## Setting the ionisation energy of Al2GaAs3 (I-4m2): a search over thickness of a film with (100) faces

Search over thickness of a film with (100) faces for Al2GaAs3 (I-4m2). Goal: ionisation energy 5.220 eV ± 0.020 eV. Each run uses PBEsol in VASP 6.6.1. The available settings are limited to 4, 6, 8 and 10 Å.

First run, at 6 Å: 5.257 eV.

Too high. With one run the direction is unknown, so a second run is made at 10 Å: 5.210 eV.

This is within tolerance. The search ends.